Which of the crystals of three elements has the wanted band gap

Among 11 crystals of three elements, one with a band gap of 0.851 eV, within 0.100 eV, is wanted. Calculations with r2SCAN+D3(BJ) in VASP treat one candidate at a time. Before these calculations, the structures were relaxed with PBE.

The candidates and their known mean atomic masses appear in the table.

| candidate | mean atomic mass (u) |
|---|---|
| LaInO3 (Pnma) | 60.3 |
| LaAsTe3 (P2_1/m) | 119.3 |
| Al2AsP (P3m1) | 40.0 |
| SiPbC2 (R3m) | 64.8 |
| MgSiO3 (Pnma) | 20.1 |
| AlIn3N4 (Pm-3m) | 53.4 |
| In3Sb2P (I4/mmm) | 103.2 |
| Ga5Sb4As (Imm2) | 91.1 |
| In2CS (R3m) | 68.4 |
| RbNa3O2 (P6/mmm) | 31.1 |
| In2TeC (R3m) | 92.3 |

Among crystals of three elements, a higher mean atomic mass has in earlier results mostly gone together with a smaller band gap. The search draws on this tendency.

The search starts with In3Sb2P. The result is 0.000 eV.

Since the value is too low, the next candidate should have a lower mean atomic mass. For Ga5Sb4As (91.1 u), the result is 0.000 eV.

The value lies below the target. A lower mean atomic mass is called for, and SiPbC2, at 64.8 u, gives 0.759 eV.

The tolerance is satisfied. The search ends with this crystal.